Using PET-OMat-S in UPET, we calculate the density of 10 crystals of space group P3m1 one at a time until we find one at 5.05 g/cm³, within 0.20 g/cm³. The candidates and their known mean atomic mass are listed in the table.

```
candidate	mean atomic mass (u)
GaAlAs2	61.64
TiCo8W3	89.24
Co3NiCu8Ag4	73.46
GePbC	97.28
Si3SnC4	31.38
LuCuNCl	71.99
SrAlSnH	58.58
ScCuTe2	90.93
Zn3Cd3TeS5	68.44
AlIn3P2N2	57.68
```

Within crystals of space group P3m1, earlier results link a higher mean atomic mass to a higher density in most cases. This relation shapes the choice of candidates.

1. The first candidate is TiCo8W3, and its density comes out as 12.29 g/cm³.
2. The result is above the target, which points to a crystal with a lower mean atomic mass. Next is Si3SnC4 (31.38 u), giving 4.38 g/cm³.
3. The target lies higher, so we went to a crystal with a higher mean atomic mass: AlIn3P2N2, at 57.68 u, which gives 4.92 g/cm³.

This crystal is the one we were looking for, so the search stops here.